# Pressure required for a target lattice parameter c in Ni2SbAs (P-6m2)

At which pressure does the lattice parameter c of Ni2SbAs (P-6m2) reach 5.063 Å, within 0.005 Å? This is answered with PBE calculations in VASP. Runs are available only at 0, 2, 4 and 8 GPa.

Starting at 8 GPa, the calculation gives 5.016 Å.
The result so far is too low, and pressure usually shortens the lattice parameters. This points to 4 GPa, which gives 5.060 Å.
The result lies within tolerance. Total: two runs.